### Among crystals that contain germanium, a crystal with the wanted transverse speed of sound

Goal: find, among 11 crystals that contain germanium, a crystal whose transverse speed of sound is 4.116 km/s give or take 0.070 km/s. Method: PET-MAD-S 1.6, code: UPET 0.3.1, one crystal per run. From earlier calculations we already know the mean nearest-neighbour distance of every candidate. Here they are:

| candidate | structure | mean nearest-neighbour distance (Å) |
|---|---|---|
| Cu2GeSe2S | Imm2 | 2.31 |
| HfSiGe | Fdd2 | 2.67 |
| YCd2Ge2 | P-3m1 | 2.75 |
| BeGeAs2 | I-42d | 2.31 |
| Ge7Pb | Pmm2 | 2.50 |
| Ge2SeS | R-3m | 2.75 |
| TiSi2Ge3N8 | Pm | 1.78 |
| Ge3Sn3N8 | R-3m | 2.04 |
| Si2Ge3Sn3 | Cm | 2.51 |
| Ta2GeC | R-3m | 2.33 |
| HfSiGe3SnN8 | Pm | 1.85 |

Among crystals that contain germanium, a larger mean nearest-neighbour distance mostly goes with a lower transverse speed of sound, according to earlier results. This tells us where to look first.

We begin with BeGeAs2 and obtain 3.256 km/s.

That is too low, so next we take a crystal with a smaller mean nearest-neighbour distance: HfSiGe3SnN8, whose mean nearest-neighbour distance is 1.85 Å. It gives 2.857 km/s.

The value for HfSiGe3SnN8 moved the wrong way, which shows that the mean nearest-neighbour distance is not the whole story. We keep going. Since we fell short, we look for a smaller mean nearest-neighbour distance. TiSi2Ge3N8, at 1.78 Å, gives 4.170 km/s.

This is within the tolerance, so the search ends with this crystal after three runs.